# A wanted band gap among crystals of four elements

We calculate the band gap of 9 crystals of four elements one after another, with PBE in Quantum ESPRESSO, until one lands within 0.1 eV of 0.5 eV. Earlier calculations supply the formation energies listed here for all candidates.

```
candidate     structure  formation energy (eV/atom)
Hf2TiSnO8            P2                       -2.90
K4LiGaF8           C2/m                       -2.78
ZrHf2TiO8            P2                       -3.37
LiLaRu2O6        P4/mmm                       -1.62
Sc2GaIn3N6           Cm                       -0.43
Al7Co2Cu3Ru2       P4mm                       -0.44
Mg3Zn2CdTe6        P3m1                       -0.65
Hf2Ti2CN             Pm                       -0.95
TiTaCuRu          F-43m                       -0.19
```

In crystals of four elements, a higher formation energy usually comes with a smaller band gap, according to earlier results. The search relies on this.

The first candidate is Mg3Zn2CdTe6, with a band gap of 1.1 eV. That is too high, so the next candidate has a higher formation energy: TiTaCuRu, at -0.19 eV/atom. It gives 0.0 eV. The last two results, joined by a straight line, call for a formation energy near -0.40 eV/atom. Among the candidates left, Sc2GaIn3N6 at -0.43 eV/atom comes nearest and gives 0.7 eV. The search ends without a match. The results so far and the search rule place the wanted crystal at a formation energy between -0.43 eV/atom and -0.19 eV/atom, but no untried candidate falls in that range. The closest result is that of Sc2GaIn3N6, at 0.7 eV.